## A search of crystals that contain niobium for a given shear modulus

Out of 13 crystals that contain niobium, I looked for one with a shear modulus of 78.19 GPa, within 5.00 GPa. Each candidate was calculated in turn using PET-OMAD-S in UPET.

The formation energy of each candidate is already known from earlier calculations and is listed in the table below.

| candidate | structure | formation energy (eV/atom) |
|---|---|---|
| YNb2V4Sn6 | C222 | -0.305 |
| NbMoSi4 | Cmme | -0.575 |
| Ta2NbSi3C6 | P3m1 | 0.040 |
| NbVC2 | P4/mmm | -0.498 |
| Nb3Zn4W3 | Amm2 | 0.175 |
| NbMo4 | R-3m | 0.349 |
| TaNb3Bi2P2 | Pmm2 | -0.277 |
| NbAlC2 | P-6m2 | 0.147 |
| Ta5Nb3C8 | R3m | -0.668 |
| Nb2S5 | I4/mmm | -0.465 |
| NbWC | Pmn2_1 | -0.353 |
| HfNb3C4 | Pm-3m | -0.741 |
| HfNbB2 | Pmn2_1 | -0.828 |

Among crystals that contain niobium, previous results show that the shear modulus is mostly lower where the formation energy is higher, so the choice was guided by the formation energy.

For the first candidate, TaNb3Bi2P2, the shear modulus is 63.09 GPa. The value is below the target, so the next candidate has a lower formation energy. This is NbWC (-0.353 eV/atom), which gives 128.36 GPa. Based on a straight line through the last two results, the formation energy needed is about -0.295 eV/atom. The closest remaining candidate is YNb2V4Sn6 (-0.305 eV/atom), giving 77.45 GPa. This lies close enough to the target of 78.19 GPa, so the search ended with this crystal after three runs.